For HfAl3 (I4/mmm), the density is to be brought to 6.20 g/cm³ within 0.01 g/cm³ by choosing the biaxial strain in the (100) plane. Runs use PET-MAD-S 1.6 in UPET. The available settings are 0, +0.75, +1.5 and +2.25 %, and no others.

Starting at 0 %, the value comes out at 6.39 g/cm³.

So far the result is too high. It is known that stretching a crystal usually lowers its density. The search therefore moves to +0.75 %, which gives 6.33 g/cm³.

The last two runs, joined by a straight line, point to about +2.38 %. The run is made at +2.25 %, the nearest setting, and gives 6.20 g/cm³.

That is within the tolerance, so the search ends here.